The task: among 12 crystals that contain lutetium, find one with a band gap of 7.83 eV, give or take 0.30 eV. Each candidate is calculated separately with r2SCAN, using GPAW 26.7.0. Keep in mind that the geometries come from an earlier relaxation with PBEsol.

The candidates and their known mean atomic mass are as follows.

\begin{tabular}{lr}
\hline
candidate & mean atomic mass (u) \\
\hline
LuGa3O6 (Cm) & 48 \\
LuGaAsP (Pmm2) & 88 \\
Ba2LuTaO6 (Fm-3m) & 73 \\
LuZnSn (Ima2) & 120 \\
LuYSc2O6 (P4/mmm) & 45 \\
LuCuBrN (P3m1) & 83 \\
LiLuF4 (I4\_1/a) & 43 \\
RbLuF4 (R-3m) & 56 \\
LuNbO4 (P-4m2) & 55 \\
NaLuS2 (R-3m) & 66 \\
LuIn3 (Cu3Au type) & 130 \\
KLuF4 (R-3m) & 48 \\
\hline
\end{tabular}

Earlier results for crystals that contain lutetium show that those with a higher mean atomic mass mostly have a smaller band gap. We use this to guide the choice. The first candidate is LuYSc2O6. Its band gap comes out as 2.99 eV. Being below the target, the result points to a lower mean atomic mass. For LiLuF4 (mean atomic mass 43 u), the calculation gave 7.96 eV. So this crystal is the one we were looking for.